### Picking from crystals that contain bismuth the crystal closest to a target maximum zone-centre phonon frequency without LO shift

Question: which of 10 crystals that contain bismuth has a maximum zone-centre phonon frequency without LO shift of 112.2 cm⁻¹, within 9.0 cm⁻¹? We calculate the maximum zone-centre phonon frequency without LO shift with PBEsol in GPAW, one candidate at a time. Earlier calculations give the mean nearest-neighbour distance for each candidate, as follows.

| candidate | structure | mean nearest-neighbour distance (Å) |
|---|---|---|
| CsRbTlBiCl6 | F-43m | 2.972 |
| Cu2SnBi | P-6m2 | 2.612 |
| BaLiBi | P-6m2 | 3.101 |
| KZnBi | P4/nmm | 3.065 |
| Bi3Sb | R3m | 3.038 |
| RbBiF4 | R-3m | 2.393 |
| LaBi | rock salt | 3.279 |
| CaBi3 | Cu3Au type | 3.477 |
| AlTlBi2 | P4/mmm | 3.339 |
| InBi | zinc blende | 2.902 |

Among crystals that contain bismuth, a larger mean nearest-neighbour distance has mostly gone with a lower maximum zone-centre phonon frequency without LO shift in earlier results, so the search uses that. The first run, for Cu2SnBi, gives 217.1 cm⁻¹. Too high. So next a crystal with a larger mean nearest-neighbour distance: InBi, whose mean nearest-neighbour distance is 2.902 Å. It gives 143.0 cm⁻¹. The last two results, on a straight line, point to a mean nearest-neighbour distance of about 3.023 Å. Bi3Sb is closest with 3.038 Å and gives 129.4 cm⁻¹. Linear estimate from the last two results: a mean nearest-neighbour distance of about 3.210 Å. The closest remaining candidate is LaBi (3.279 Å). Result: 109.7 cm⁻¹. This is the crystal that was sought, with a value matching 112.2 cm⁻¹.